We searched for the biaxial strain in the (0001) plane at which MgCdSeS (P3m1) had a band gap of 1.75 eV, allowing a deviation of 0.01 eV. All runs used revTPSS in VASP. We restricted ourselves to -0.75, 0, +0.75 and +1.5 %, because no calculations could be carried out at any other setting.

We began with a run at 0 %, which gave 1.88 eV. The value was above the target, but a single run did not show the direction to move in. We tried +0.75 % next and got 1.83 eV. A straight line through the last two runs reached the target at about +1.95 %. The nearest setting available was +1.5 %, which gave 1.75 eV. This was within the tolerance, so the search stopped here.